We searched 11 crystals of the CsCl type for one with a transverse speed of sound of 2.9 km/s, to within 0.1 km/s. Candidates were calculated one after the other with r2SCAN in the unnamed code.

For all candidates, the mean atomic mass is already known. The values are given in the following table.

```
candidate	mean atomic mass (u)
GaCo	64.33
SrHg	144.11
NiGe	65.66
RuSi	64.58
AlRu	64.03
GaPd	88.07
FeCo	57.39
InPd	110.62
YRh	95.91
FeSn	87.28
AlPd	66.70
```

For crystals of the CsCl type, earlier results indicate that the transverse speed of sound is mostly lower where the mean atomic mass is higher. The choice of candidates follows this trend.

The first candidate is AlRu, whose transverse speed of sound comes out as 3.8 km/s. Too high a value calls for a higher mean atomic mass. The next candidate is GaPd, at 88.07 u, and it gives 1.7 km/s. Fitting a straight line to the last two results gives a mean atomic mass of about 74.33 u for the target. The next candidate is AlPd (66.70 u), the nearest one remaining, which gives 2.7 km/s. A linear estimate from the last two results places the target near a mean atomic mass of 62.43 u. The closest remaining candidate is GaCo, at 64.33 u, which gives 3.0 km/s. That matches the target of 2.9 km/s, so this is the crystal sought, found after four runs.